To find the biaxial strain in the (0001) plane for which the product of resistivity and mean free path of Ti (hcp) is 11.578 ×10⁻¹⁶ Ω m² (within 0.020 ×10⁻¹⁶ Ω m²), I ran a series of PBEsol calculations in the unnamed plane-wave code. Only -2.4, -1.6, -0.8 and 0 % can be used as settings.

At 0 %, the first calculation yields 11.401 ×10⁻¹⁶ Ω m². The value from the first run, taken at an end of the range, was too low. The settings left to try all lie on the same side of it. Of these, -0.8 % is next, with a result of 11.434 ×10⁻¹⁶ Ω m².

The change was in the right direction but too small. Going further, to -1.6 %, gives 11.582 ×10⁻¹⁶ Ω m². This is within the tolerance of the target, so I stopped the search here. An interpolation between the runs places exactly 11.578 ×10⁻¹⁶ Ω m² at about -1.578 %.